We search 15 crystals that contain nitrogen for an elastic constant C11 of 450.2 GPa, within 20.0 GPa. Each candidate is calculated in turn with PET-OMat-S in UPET. The following table lists the formation energy of the candidates. All values come from earlier calculations.

```
candidate	structure	formation energy (eV/atom)
AlGaInN3	P6_3mc	-0.556
KLiSnN2	P-4m2	-0.097
B4PN3	P-43m	-0.587
Ti2TaC2N	P-3m1	-1.136
Cr2WN3	P-6m2	-0.453
MgSnN2	R-3m	-0.313
Zr2Hf2NbN5	I4/mmm	-1.647
Ga3InAsN3	P3m1	-0.113
Al2GaAsN4	I-42m	-0.485
Zr2MoN3	P-3m1	-1.273
Y3AlInN5	R3m	-1.156
GaIn2N3	P3m1	-0.085
Ti3NbN4	I4/mmm	-1.564
ZrCdSbN	P3m1	-0.047
TaWCN	P-6	-0.395
```

Earlier work on crystals that contain nitrogen shows a trend. A higher formation energy mostly comes with a lower elastic constant C11. The next candidate is chosen with this in mind.

1. The first candidate is Al2GaAsN4. Its elastic constant C11 comes out at 200.9 GPa.
2. The result is too low. We turn to a lower formation energy and choose Zr2MoN3 (-1.273 eV/atom). It yields 337.1 GPa.
3. Too low. The next candidate should have a lower formation energy. Zr2Hf2NbN5, at -1.647 eV/atom, gives 430.7 GPa.

The crystal matches the target within the tolerance. The search ends.